This section describes a search for the biaxial strain in the (001) plane that brings the volume per atom of SnSe (rock salt) to 25.44 Å³, within a tolerance of 0.10 Å³. All runs used PBEsol in Quantum ESPRESSO 7.5. Only the settings -2, -1, 0, +1 and +2 % are accessible in these calculations.

The first run, at -2 %, gives 25.26 Å³.

Our value is too low. We know that stretching a crystal usually gives it more volume, so the next setting to try is -1 %, and it yields 25.74 Å³.

No available setting meets the tolerance. The results for -2 % and -1 %, which are neighbours, bracket the target of 25.44 Å³, and of the two, -2 % comes closest with 25.26 Å³. Linear interpolation puts the target at about -1.6 %.